Sought among 12 crystals of three elements: a formation energy of -3.14 eV/atom, within 0.10 eV/atom. Candidates are calculated one at a time with PBE+U in VASP 6.6.1. Known mean atomic mass of each candidate:

```
candidate	structure	mean atomic mass (u)
Ti2MnO5	Cmcm	28.8
Fe2HgO4	I4_1/amd	53.8
GdRe4Si6	I-42m	97.3
ZrNiO3	R-3	39.6
GdIrC2	Pnma	93.4
SmMnO3	Pnma	50.7
LaMnF7	P2_1	36.3
GdCo6Si6	P6/mmm	52.3
V3HgO7	R-3	42.3
Cr3FeO7	R-3	29.4
Ba2CoO3	C2/c	63.6
Y2NiO4	Cmce	42.9
```

Previous results for crystals of three elements mostly pair a higher mean atomic mass with a higher formation energy, and candidates are chosen accordingly.

SmMnO3 first. Its formation energy comes out as -3.00 eV/atom.

The result is too high, which points to a lower mean atomic mass. The next candidate is therefore Y2NiO4, with a mean atomic mass of 42.9 u, and it gives -3.08 eV/atom.

This crystal is the one looked for, and the search ends here.